Which strain along [0001] under uniaxial stress brings the minimum direct gap of Al2O3 (R-3c) to 8.287 eV, within 0.020 eV? The answer is sought with G0W0@PBE in VASP 6.6.1. The structures used here had first been relaxed with PBE. Calculations are available only at the following settings: 0, +0.8, +1.6 and +2.4 %.

At 0 %, the result is 8.377 eV. Starting at an extreme setting gave a value above the target. The remaining candidates therefore all lie on one side, and +0.8 % is tried next. The result is 8.347 eV.

The last two runs, joined by a straight line, point to about +2.40 %. The run at +2.4 %, the nearest setting, gives 8.149 eV. Drawing a straight line through the last two results puts the target near +1.28 %. At the nearest setting, +1.6 %, the result is 8.252 eV. Between the neighbouring settings +0.8 % and +1.6 % the result passes the target value of 8.287 eV, but neither lies within the tolerance. The best available setting is +1.6 %, which gives 8.252 eV. Interpolating linearly puts the target at about +1.31 %.